Which of 10 crystals that contain tin has an effective hole mass of 0.12 mₑ, within 0.02 mₑ? The effective hole mass is calculated with PBEsol in GPAW, one candidate at a time. Listed below is the minimum direct gap for each candidate, taken from earlier calculations.

```
candidate           minimum direct gap (eV)
Tl2SnPbIBr5 (Pmmm)                    0.425
Si5Ge6Sn (C2)                         0.484
Mg2SnS3 (Immm)                        1.021
Ge3SnO8 (P2/m)                        1.147
Si5SnC6 (C2)                          1.435
Si3SnC4 (Pmm2)                        1.199
ZnAl2SnN4 (Pm)                        0.796
LaTaSn2O6 (Fm-3m)                     1.171
BaSnTe2 (R-3m)                        1.194
Si5Sn3 (P-43m)                        0.538
```

For crystals that contain tin, a larger minimum direct gap has mostly gone with a larger effective hole mass in earlier results. The choice is guided by that.

A first calculation, for Si5SnC6, returns 0.52 mₑ. Above target, so the search moves to a smaller minimum direct gap: Mg2SnS3 at 1.021 eV gives 0.22 mₑ. From the last two results, a straight line points to a minimum direct gap near 0.883 eV. Running ZnAl2SnN4, at 0.796 eV, gives 0.49 mₑ. This time the rule fails: ZnAl2SnN4 moves away from the target, so more than minimum direct gap is at play. The search proceeds. With the value too high, Tl2SnPbIBr5 is tried next for its smaller minimum direct gap of 0.425 eV. Result: 0.06 mₑ. Linear estimate: a minimum direct gap near 0.477 eV. The closest remaining candidate is Si5Ge6Sn at 0.484 eV, which yields 0.12 mₑ. With a result matching 0.12 mₑ, this crystal is the one looked for. It took five runs.